This part of the data set looks for a crystal among 11 crystals that contain phosphorus whose effective hole mass is 0.212 mₑ, to within 0.010 mₑ. Candidates are calculated one after the other with rSCAN in VASP. Values of the minimum direct gap for all candidates, taken from earlier calculations, appear in the following table.

| candidate | structure | minimum direct gap (eV) |
|---|---|---|
| Al2GaInP4 | R3m | 1.671 |
| Al4As3P | Amm2 | 1.744 |
| GaInP2 | P-4m2 | 1.339 |
| MgSiP2 | I-42d | 1.608 |
| GaB3P4 | P-43m | 0.654 |
| LiPF4 | P-43m | 3.757 |
| Ag6SbPS6 | R3 | 1.866 |
| Al4As3P | Cm | 2.074 |
| InBP2 | P-4m2 | 0.694 |
| Al5As2P3 | I-4m2 | 1.878 |
| GaBP2 | P-4m2 | 0.988 |

In earlier results for crystals that contain phosphorus, a larger effective hole mass mostly appears together with a larger minimum direct gap, and the search used this relation to decide which candidates to calculate.

The search begins with GaBP2, and the calculation gives 0.243 mₑ. That result is too high, so the next candidate is a crystal with a smaller minimum direct gap: InBP2, whose minimum direct gap is 0.694 eV. It gives 0.215 mₑ. This crystal is the one that was looked for, and the search stopped here.